The aim is to find the biaxial strain in the (110) plane at which AlBP2 (P-4m2) has a bulk modulus of 124 GPa, within 1 GPa. The bulk modulus is calculated with PBEsol in Quantum ESPRESSO. The available settings are limited to -2.25, -1.5, -0.75 and 0 %.

At 0 %, the first run yields 116 GPa.
The value from the first run, at the end of the range, is too low. The search therefore continues on the one remaining side with −1.5 %, which yields 124 GPa.
The result lies within the tolerance, so the search stops here.